Question: what pressure gives TaAl2Ni (I4/mmm) a Fermi velocity of 2.749 ×10⁵ m/s, within 0.007 ×10⁵ m/s? Runs at several settings with PBEsol in VASP answer it. The available settings are 0, 1.5, 3, 4.5 and 6 GPa. Runs at other values are not possible.

We start at 0 GPa and obtain 2.678 ×10⁵ m/s. First run: extreme setting, value too low. Only the settings on one side remain, so 1.5 GPa comes next. Result: 2.715 ×10⁵ m/s.

A linear estimate through the two latest runs points to about 2.9 GPa. Taking the nearest setting, 3 GPa, we obtain 2.749 ×10⁵ m/s. This meets the target: at 3 GPa the value is 2.749 ×10⁵ m/s. The search took three runs.